Target: lattice parameter a of AlB2N3 (Cmc2_1) at 2.6842 Å ± 0.0020 Å. Variable: pressure. Method PBE, program GPAW. Runs are available only at 0, 4, 8, 12 and 16 GPa.

Run 1, at 4 GPa: 2.7193 Å. Because pressure usually shortens the lattice parameters, a value that is too high calls for a step toward 8 GPa. Run at 8 GPa: 2.7065 Å.

A line through the last two results gives about 15.0 GPa. Nearest setting is 16 GPa, result 2.6830 Å. That meets the tolerance. No further runs needed.